**A crystal with a target ionisation energy among films with (11-20) faces that contain phosphorus**

Among 13 films with (11-20) faces that contain phosphorus, the aim is one with an ionisation energy of 5.08 eV, within 0.03 eV. Candidates are calculated one after another with PBE in Quantum ESPRESSO.

Previous calculations provide the band gap for all candidates, as follows:

| candidate | crystal structure | film | band gap (eV) |
|---|---|---|---|
| Al2AsP(11-20) | P3m1 | 11.9 Å | 1.601 |
| InBP2(11-20) | R3m | 3.7 Å | 1.160 |
| Ga3AsP2(11-20) | P3m1 | 7.9 Å | 1.211 |
| CdSnSbP(11-20) | R3m | 8.7 Å | 0.519 |
| AlGaSbP(11-20) | – | 8 Å, Sb at the surface | 1.188 |
| Al2Ga3P5(11-20) | R3m | 5.8 Å | 0.549 |
| Al2Ga2PN3(11-20) | P3m1 | 8.3 Å | 0.796 |
| GaBPN(11-20) | R3m | 6.4 Å | 1.265 |
| CdSnP2(11-20) | R3m | 8.5 Å | 0.555 |
| AlIn4As4P(11-20) | R3m | 8.6 Å | 1.026 |
| AlIn4P5(11-20) | R3m | 4.1 Å | 1.942 |
| GaInAsP(11-20) | R3m | 10.3 Å | 0.936 |
| In4AsP2N(11-20) | R3m | 4.1 Å | 1.499 |

The choice of candidates rests on earlier results for films with (11-20) faces that contain phosphorus: those with a larger band gap mostly have a higher ionisation energy.

First candidate: GaBPN(11-20), giving 5.29 eV. The result is above the target, so I took GaInAsP(11-20), with a smaller band gap of 0.936 eV. It gives 5.02 eV. The linear estimate from the last two results is a band gap of about 1.009 eV. The closest remaining candidate is AlIn4As4P(11-20), at 1.026 eV, giving 5.06 eV. AlIn4As4P(11-20) gives 5.06 eV, which meets the target. The search took three runs.